Calculations with r2SCAN in GPAW 26.7.0 were used to find the pressure at which WSnO5 (Pmn2_1) attains a band gap of 1.056 eV, within 0.006 eV. Runs are restricted to the settings 0, 3, 6 and 9 GPa.

The search was begun at 0 GPa, where 1.162 eV was obtained. Since the first run, at the outermost setting, gave too high a value, only one direction was left open. Accordingly, 3 GPa was examined next, and 1.110 eV was obtained. A straight line through the last two runs reaches the target at about 6.1 GPa. The nearest available setting, 6 GPa, gave 1.067 eV. Continuing in the same direction, a run was made at 9 GPa, which yielded 1.035 eV. The search was concluded without success. Neighbouring settings 6 GPa and 9 GPa give results on either side of 1.056 eV, but outside the tolerance. A linear estimate puts the target at roughly 7.0 GPa, while the best available result is 1.067 eV, for 6 GPa.

A complete list of the runs, arranged in order of execution, is given in the following table.

```
pressure (GPa)  band gap (eV)
0                       1.162
3                       1.110
6                       1.067
9                       1.035
```